## A worked example: screening crystals of space group P-4m2 by minimum direct gap

Our goal is a crystal with a minimum direct gap of 0.67 eV, within 0.08 eV, chosen from 10 crystals of space group P-4m2. The calculations use r2SCAN in the unnamed plane-wave code, and we run them for one candidate at a time. Here are the candidates together with their mean nearest-neighbour distances, taken from earlier calculations.

```
candidate,mean nearest-neighbour distance (Å)
Zn3HgS4,2.366
YNbO4,2.092
NbAlO4,1.896
ZrHfS4,2.530
Al2GaTlSb4,2.701
ScNbO4,2.006
LaNbO4,2.154
NbInO4,2.018
AlGa3P4,2.363
ScTaO4,2.010
```

Let us use what is already known about crystals of space group P-4m2. For these crystals, earlier results show that a larger mean nearest-neighbour distance mostly comes with a smaller minimum direct gap, and this helps us decide which candidate to try.

We begin the search with ScNbO4. The result is 2.59 eV. The result is above the target. Moving to a larger mean nearest-neighbour distance leads to ZrHfS4, whose mean nearest-neighbour distance is 2.530 Å. The calculation gives 1.27 eV. To bring the value down, a crystal with a larger mean nearest-neighbour distance is needed. Al2GaTlSb4, with a mean nearest-neighbour distance of 2.701 Å, gives 0.36 eV. The search has now run its course without finding the crystal it was looking for. Based on the results and the rule we followed, the mean nearest-neighbour distance of that crystal should lie between 2.530 Å and 2.701 Å. The remaining candidates all lie outside this range. For reference, the closest result was that of Al2GaTlSb4, at 0.36 eV.